In this example we had 14 crystals that contain silver and wanted to find one with a Young's modulus of 98.6 GPa, within 3.0 GPa. We calculated the Young's modulus with PET-MAD-S 1.6+D3(BJ) in UPET, one candidate at a time. The following table shows the mean nearest-neighbour distance for each candidate, taken from earlier calculations.

```
candidate        structure  mean nearest-neighbour distance (Å)
Al2Ag2TeSe3             C2                               2.4804
Mg2Ag4Ge2Te5S3          P1                               2.4622
InAgTeSe        I2_12_12_1                               2.6659
AlCd2AgSe4           I-42m                               2.4819
AlAgTeSe        I2_12_12_1                               2.5222
TaAgO3               Fd-3m                               2.1017
AlInAg2W4O16            P2                               1.8769
AgBiF4                R-3m                               2.3455
VAgO3                Fd-3m                               1.9836
GaInAg2Se4             I-4                               2.4887
GaAgTeS                R3m                               2.3893
AlGaAg2Se4             I-4                               2.4537
NaAgSe              P4/nmm                               2.8004
NbAg3S4              P-43m                               2.4069
```

We used a trend seen in earlier results for crystals that contain silver: those with a larger mean nearest-neighbour distance mostly had a lower Young's modulus. This guided which candidate we picked.

The first candidate was Mg2Ag4Ge2Te5S3, and its Young's modulus came out as 33.3 GPa. Too low. We moved to a crystal with a smaller mean nearest-neighbour distance and chose VAgO3, at 1.9836 Å. Its result was 99.9 GPa. The value lay within the tolerance, so this crystal was the one, and the search was complete after two runs.